## Finding a crystal with a target elastic constant C11 among crystals that contain indium

Our target is an elastic constant C11 of 185.5 GPa, with a tolerance of 5.0 GPa, somewhere among 9 crystals that contain indium. We calculate the candidates one by one with PBEsol in Quantum ESPRESSO. For each candidate, the formation energy is already available from earlier calculations. The values are as follows.

```
candidate     structure  formation energy (eV/atom)
TaInPt     half-Heusler                     -0.3745
TiInAg2         Heusler                     -0.0574
InSb           wurtzite                     -0.0655
RbInH4            I-4m2                     -0.0437
Ti3InN            Pm-3m                     -1.0035
AlIn3P4           P-4m2                     -0.2923
HfInCu2         Heusler                     -0.2154
GaIn2P3            P3m1                     -0.2391
HfInAu     half-Heusler                     -0.4408
```

In earlier results for crystals that contain indium, the elastic constant C11 has mostly been lower where the formation energy is higher, so the formation energy serves as a guide for picking candidates.

For the first candidate, AlIn3P4, the calculation gives 126.8 GPa. Too low, so we choose a lower formation energy. The next candidate is HfInAu (-0.4408 eV/atom), which gives 186.1 GPa. This is the crystal the search was looking for.